The aim is to find the share of Te replaced by P at which the lattice parameter c of AuTe2I (Pmma) reaches 4.4225 Å, within 0.0300 Å. This is determined with optB88-vdW calculations in SIESTA. Runs are available at 0, 25, 50 and 75 % and at no intermediate or further settings.

A first run at 75 % results in 4.3543 Å. The first run used a setting at one end of the available range, and the result was too low. Only settings on one side are therefore left, and 50 % was run next. It gave 4.4856 Å. The results for the neighbouring settings 50 % and 75 % enclose 4.4225 Å, but both miss it by more than the tolerance. The search therefore finds no suitable setting. The closest value is 4.4856 Å for 50 %, and a straight line between the two results gives about 62 %.